## Finding the strain along [110] under uniaxial stress at which GaP (zinc blende) reaches a given density

At which strain along [110] under uniaxial stress does the density of GaP (zinc blende) come to 4.16 g/cm³, within 0.01 g/cm³? This is found out here by a series of calculations with HSE06, carried out in VASP. For this question, the settings at which runs can be carried out are -2, -1, 0, +1 and +2 %, and no others.

To begin with, a calculation is made at +2 %. It gives 4.06 g/cm³. So far the result is too low. It is known that stretching a crystal usually lowers its density. Accordingly, +1 % is tried next, and 4.09 g/cm³ is obtained. From the last two runs, a straight line gives about -1.3 % for the target. The closest available setting, -1 %, is chosen, and 4.13 g/cm³ is found. The next setting is found with a straight line through the last two runs, which meets the target at about -2.5 %. At -2 %, the nearest setting available, a value of 4.16 g/cm³ is obtained. At -2 %, 4.16 g/cm³ is obtained, which is close enough to 4.16 g/cm³. In total, four runs were needed.